So here's the problem: for Nb4AlTe8 (F-43m), what biaxial strain in the (111) plane gives a volume per atom of 26.007 Å³, to within 0.090 Å³? We'll work it out with PET-OMAD-S calculations in UPET. The set of possible runs is limited to -3, -1.5, 0, +1.5 and +3 %.

At 0 %, the first calculation comes out at 26.177 Å³. The value so far is too high. We know that stretching a crystal usually gives it more volume, so the next setting should lie on the side that corrects this. That points to -3 %, which gives 25.277 Å³. We've bracketed the target between -3 % and 0 %. So we go to -1.5 %, between the two, and get 25.749 Å³. Between -1.5 % and 0 % there is no other setting to try, and the target of 26.007 Å³ lies between their results. Neither is within the tolerance. The best we have is 0 %, with 26.177 Å³. A straight-line interpolation suggests the target would sit near -0.6 %.

Here are all the runs described above, in the order they were made.

\begin{tabular}{lr}
\hline
strain (\%) & volume per atom (Å³) \\
\hline
0 & 26.177 \\
-3 & 25.277 \\
-1.5 & 25.749 \\
\hline
\end{tabular}